To find the strain along [110] under uniaxial stress that gives BeS (zinc blende) a volume per atom of 14.228 Å³ (within 0.006 Å³), I ran GPAW 26.7.0 with PBEsol at several settings. The calculations can only be done at -0.5, 0, +0.5 and +1 %, so those are the values to pick from.

At 0 %, the result was 14.266 Å³.

So far the value is too high. Since stretching a crystal usually gives it more volume, the next setting should be −0.5 %. It gives 14.225 Å³.

This lies within the tolerance of the target. The search took two runs.